The lattice parameter a of MgZnO2 (R3m) as a function of share of Mg replaced by Cd

The task is to find the share of Mg replaced by Cd at which MgZnO2 (R3m) has a lattice parameter a of 3.290 Å, to within 0.009 Å. Calculations with r2SCAN+D3(BJ)-ATM, run in the unnamed code, are used for this. The admissible settings are 0, 33.3, 66.7 and 100 %, and no values between them are computed.

The search starts at 100 %. The result there is 3.353 Å. An extreme setting was used first, and the value it produced is above the target. Because no setting lies further out, the search proceeds inward to 33.3 %, which gives 3.274 Å. Between 33.3 % and 100 % the value passes the target. The next run, at 66.7 %, yields 3.320 Å. No setting meets the target. The target of 3.290 Å lies between the results for 33.3 % and 66.7 %, which are neighbouring settings, but neither result is within the tolerance. The closest is 33.3 %, with 3.274 Å. A straight line between the two results reaches 3.290 Å at about 45 %.